This entry searches 12 crystals that contain gallium for a volume per atom of 13.841 Å³, within 0.600 Å³. Each candidate is calculated in turn with SevenNet-0 in SevenNet 0.13.0.

The mean atomic mass is available for all candidates before the search. The list follows.

| candidate | structure | mean atomic mass (u) |
|---|---|---|
| AlGa2As3 | Imm2 | 65.20 |
| Sc3GaN4 | P4/mmm | 32.58 |
| Ga3Co2 | P-4c2 | 65.41 |
| Ga2SbP | P4/mmm | 73.05 |
| Al2Ga4Sb3P3 | P-4m2 | 65.92 |
| Al3Ga5Sb4AsN3 | P3m1 | 64.60 |
| MgGa2O4 | R3m | 32.54 |
| V6GaGe | Pm-3 | 56.00 |
| LiGaO2 | Pna2_1 | 27.17 |
| Al6Ga2SbP7 | Cm | 39.99 |
| MnGa2Se4 | I-42m | 72.90 |
| V2AlGaO6 | R3 | 29.46 |

Earlier results for crystals that contain gallium show that a higher mean atomic mass mostly goes with a larger volume per atom. This guides the choice of candidates.

The search starts with LiGaO2. The result is 11.235 Å³. The value falls short. Moving to a higher mean atomic mass, the next candidate is Sc3GaN4 (32.58 u). It gives 11.041 Å³. The run for Sc3GaN4 went the wrong way. The mean atomic mass evidently does not settle the outcome by itself. With the result below the target, we continue with V6GaGe, whose mean atomic mass is higher at 56.00 u. It gives 13.635 Å³. This crystal is the match. The search took three runs.